The aim is to find the pressure at which the volume per atom of Ti (bcc) equals 15.6 Å³ to within 0.1 Å³. Calculations were performed with PET-OMAD-S in UPET. The computed settings are restricted to 0, 1.5, 3 and 6 GPa.

At 1.5 GPa, the first calculation yields 16.2 Å³. Because pressure lowers the volume per atom and the present value is too high, setting 6 GPa was taken next. It gave 15.6 Å³. The result agrees with the target of 15.6 Å³ within the tolerance, so no further runs were made.